**The band gap of crystals that contain sulfur and the selection of a candidate**

Which of 12 crystals that contain sulfur has a band gap of 0.760 eV, within 0.090 eV, is settled here by calculating the candidates one after another with r2SCAN+D4 in VASP.

For each candidate, the formation energy is already known from earlier calculations and is given in the following table.

<table>
<tr><th>candidate</th><th>formation energy (eV/atom)</th></tr>
<tr><td>CdS (zinc blende)</td><td>−0.8273</td></tr>
<tr><td>Ga2SeS (P-6m2)</td><td>−0.7372</td></tr>
<tr><td>Bi4Te4SeS (P2/m)</td><td>−0.3547</td></tr>
<tr><td>Si4Se7S (P3m1)</td><td>−0.4227</td></tr>
<tr><td>Bi4SeS3Cl4 (Pm)</td><td>−0.8282</td></tr>
<tr><td>Hg3Bi2S2Cl8 (C2/m)</td><td>−0.9186</td></tr>
<tr><td>CdS (wurtzite)</td><td>−0.8296</td></tr>
<tr><td>InBiS3 (R3m)</td><td>−0.6248</td></tr>
<tr><td>BiS2 (P6_3/mmc)</td><td>0.0031</td></tr>
<tr><td>GaS (R3m)</td><td>−0.8185</td></tr>
<tr><td>Se3S (Im-3m)</td><td>0.3145</td></tr>
<tr><td>CdS (rock salt)</td><td>−0.7715</td></tr>
</table>

Within crystals that contain sulfur, earlier results show that the band gap is mostly smaller where the formation energy is higher. This tendency guides the selection. With CdS (zinc blende) as the first candidate, the result is 1.558 eV. With the value too high, Si4Se7S follows, having a higher formation energy of −0.4227 eV/atom. It gives 0.757 eV. The tolerance is satisfied, which identifies this crystal as the one the search was looking for.